Calculations with PET-OMat-S in UPET are used to find the biaxial strain in the (11-20) plane that brings the strain normal to the plane of CrAgSe2 (R3m) to 1.3 %, within 0.3 %. Calculations can be done at -3, -1.5, +1.5 and +3 % and at no other setting.

A first calculation at +1.5 % yields -1.4 %. It is known that a crystal that is stretched in a plane usually gets thinner across it. With the current value too low, the search continues at -1.5 %, which yields 1.5 %.

With this value the target of 1.3 % is met, and no further run is needed. By interpolation between the runs, exactly 1.3 % corresponds to about -1.29 %.